Target: a maximum zone-centre phonon frequency without LO shift of 308.74 cm⁻¹, within 20.00 cm⁻¹, for one of 10 crystals of space group P3m1. Calculations are done one at a time with PET-OMat-S in UPET. Each candidate already has a calculated volume per atom. These are:

| candidate | volume per atom (Å³) |
|---|---|
| TaNbMo2C2 | 13.339 |
| Mg2TeS | 28.415 |
| Al4Ir2Ru2Mo | 17.103 |
| Cd4Pb2Se3S3 | 31.100 |
| CaGaGeH | 17.835 |
| Al4Ni3Cu2Ru | 13.861 |
| Al4GaIn7N12 | 13.807 |
| Zn2Be2Te2SeS | 22.536 |
| TaNbMo | 17.368 |
| CdSnSb2 | 36.492 |

Guide for the choice: in earlier results for crystals of space group P3m1, a larger volume per atom mostly comes with a lower maximum zone-centre phonon frequency without LO shift.

For CaGaGeH, taken first, the maximum zone-centre phonon frequency without LO shift is 1158.94 cm⁻¹. The result is above target. Next comes CdSnSb2, whose volume per atom is larger at 36.492 Å³, and it gives 172.78 cm⁻¹. The result is below target. Next comes Cd4Pb2Se3S3, whose volume per atom is smaller at 31.100 Å³, and it gives 263.66 cm⁻¹. A straight line through the last two results puts the target at a volume per atom of about 28.425 Å³. Nearest among those left is Mg2TeS (28.415 Å³), which gives 332.96 cm⁻¹. Closest so far: Mg2TeS, at 332.96 cm⁻¹. The search rule and the results point to a volume per atom from 28.415 Å³ to 31.100 Å³ for the wanted crystal, and no untried candidate has one in that range. Search closed after four runs with no crystal found.